The task is to find, among 11 crystals of four elements, one with an effective hole mass of 0.323 mₑ to within 0.010 mₑ. I run PBE+D3 in SIESTA 5.4.2 for one candidate after another. The geometries come from a prior relaxation carried out with PBEsol. The table gives the band gap of each candidate, taken from earlier calculations.

```
candidate          band gap (eV)
AlGaIn2Sb4 (I-4)            0.35
MgCd4Se4S (Imm2)            1.10
MgHg2PbS4 (P3m1)            0.79
MgZn3HgS5 (R3m)             1.21
Ga3SbAsP (Cm)               0.34
Al3In2As2P3 (Cm)            1.10
Al2Ga2InP5 (Imm2)           1.44
Mg2Cd2HgS5 (R3m)            1.17
MgZnHg2S4 (P3m1)            0.47
Ga6SbAs2P3 (Cm)             0.34
Al7Ga2As6P3 (Cm)            1.44
```

The choice follows what earlier results show for crystals of four elements, namely that the effective hole mass tends to rise with the band gap.

For AlGaIn2Sb4, the first candidate, the effective hole mass comes out as 0.059 mₑ. Below the target. A crystal with a larger band gap comes next, MgZn3HgS5 with 1.21 eV, giving 0.502 mₑ. The straight line through the last two results crosses the target at a band gap near 0.86 eV. The nearest candidate still open is MgHg2PbS4, with 0.79 eV, and its result is 0.321 mₑ. The result lies within the tolerance, so this crystal is the one sought.